The pressure giving MgZnO2 (P3m1) an electronic permittivity of 3.76 (within 0.01) is sought. Each run uses PBEsol in VASP 6.6.1. Runs are available only at 0, 2.5, 5 and 10 GPa.

First run at 2.5 GPa gives 3.78. High by more than the tolerance. Second point at 10 GPa: 3.72.

Estimate by straight line: 5.0 GPa. Next run at 5 GPa: 3.75. That meets the tolerance. No further runs needed.